Task: among 10 sulfur-doped crystals, find one with a change in volume per atom of 3.8 % (tolerance 0.2 %). Method: r2SCAN, in the unnamed plane-wave code, one candidate per run.

Earlier calculations give the following values of distance to the site's neighbours for the candidates.

```
candidate,crystal structure,defect,mean distance to neighbours (Å)
GaAgO2,Pna2_1,"S-doped, cell of 32 atoms",2.256
Sr2TaAlO6,Fm-3m,"S-doped, cell of 40 atoms",2.245
Al4GaSb5,Imm2,"S-doped, cell of 30 atoms",2.504
In5Sb2P3,Imm2,"S-doped, cell of 30 atoms",2.672
Hf3TiC2N2,P4mm,"S-doped, cell of 32 atoms",2.470
CaNi3O4,Pm-3n,"S-doped, cell of 32 atoms",2.079
InAs,I-4m2,"S-doped, −3% biaxial strain in the (001) plane, cell of 32 atoms",2.639
Pb4TeSe3,Cmmm,"S-doped, cell of 32 atoms",3.040
YSc3InN5,R3m,"S-doped, cell of 40 atoms",2.450
Ca2SiO4,I4/mmm,"S-doped, cell of 35 atoms",2.164
```

Earlier results for sulfur-doped crystals show that those with a larger distance to the site's neighbours mostly have a smaller change in volume per atom. This guides the choice among the candidates. For S-doped Al4GaSb5, the first candidate, the change in volume per atom is −1.7 %. Below the target, so the choice moves to a smaller distance to the site's neighbours. S-doped CaNi3O4 (2.079 Å) gives 3.8 %. S-doped CaNi3O4 meets the target with 3.8 %, after two runs.